Search over biaxial strain in the (001) plane for the minimum direct gap of Sr2TiSnO6 (P4mm)

Looking for the biaxial strain in the (001) plane that gives Sr2TiSnO6 (P4mm) a minimum direct gap of 3.24 eV (within 0.01 eV). Using LDA in GPAW. We can compute at 0, +0.75, +1.5 and +2.25 % and at no other settings.

Started at 0 %. Result: 3.29 eV. The value from the first run was too high. That run was already at an end of the available settings. So the search moves to the one side left. Next is +1.5 %, with 3.18 eV. A line through the last two points hits the target near +0.68 %. Closest option is +0.75 %. Got 3.24 eV. This meets the target of 3.24 eV. Done after three runs.